For Mo2C (Pbcn), the pressure was sought at which the calculated lattice parameter c equals 5.22 Å within 0.01 Å. All runs used CHGNet 0.3.0 in the chgnet package. Only the settings 0, 2.5, 5 and 7.5 GPa were accessible in the calculations.

The search begins at 0 GPa, where the result is 5.29 Å. Given that pressure usually shortens the lattice parameters, and that the value so far is too high, the next setting is 2.5 GPa. It gives 5.26 Å. Joining the last two runs by a straight line gives an estimate of about 5.8 GPa, and the closest setting that can be used, 5 GPa, gives 5.24 Å. Next, 7.5 GPa is chosen as the available setting nearest to 7.5 GPa, where a straight line through the last two results meets the target. It gives 5.22 Å. This lies within the tolerance, so the search ends here.

Listed in the following table, in the order in which they were carried out, are all runs described above.

```
pressure (GPa)  c (Å)
0                5.29
2.5              5.26
5                5.24
7.5              5.22
```